We want to find the pressure at which Nb3Si (Pm-3n) has a mean nearest-neighbour distance of 2.635 Å, allowing 0.002 Å either way. Each run is a calculation with PBE in CP2K. Runs are available at 0, 2, 4, 6 and 8 GPa and at no other settings.

Our starting point is 0 GPa, which gives 2.638 Å. The value so far is too high. We know that pressure usually brings the atoms closer together, so the next setting to try is 2 GPa. It gives 2.629 Å. None of the available settings gives a result within the tolerance. The target of 2.635 Å falls between the results for 0 GPa and 2 GPa, which are neighbours. The closest is 0 GPa, with 2.638 Å. Linear interpolation between the two results suggests the target would be met at about 0.7 GPa.